Question: at which share of Zr replaced by Ru does the maximum gap near the Fermi level of ZrO2 (P2_1/c) reach 6.3 eV, within 0.2 eV? Calculations with HISS in the unnamed code are used to answer it. Only the following settings can be checked: 0, 6.25, 12.5 and 25 %.

First, at 25 %: 2.9 eV.

The first run used the setting at one end of the range, and its value came out too low. Only settings on one side remain, so 12.5 % is next. It gives 3.3 eV.

Since the last step moved toward the target without reaching it, the next run is at 6.25 %. Result: 3.5 eV.

Right direction, but short of the target. Going on to 0 % gives 6.2 eV.

The result meets the target (6.3 eV) within tolerance. Search complete.